The lattice parameter c of Y2MgO4 (I4/mmm) is to reach 11.700 Å, within 0.006 Å, by choice of the pressure. Runs use r2SCAN in VASP. No settings other than 0, 2, 4 and 8 GPa are available for runs.

The search starts at 0 GPa, with a result of 11.770 Å. So far the result is too high, and because pressure usually shortens the lattice parameters, the search moves to 2 GPa: 11.737 Å. Taking the last two runs as a straight line, the target falls at about 4.2 GPa. The closest setting available, 4 GPa, yields 11.704 Å. This meets the target within the tolerance. The search ends after three runs.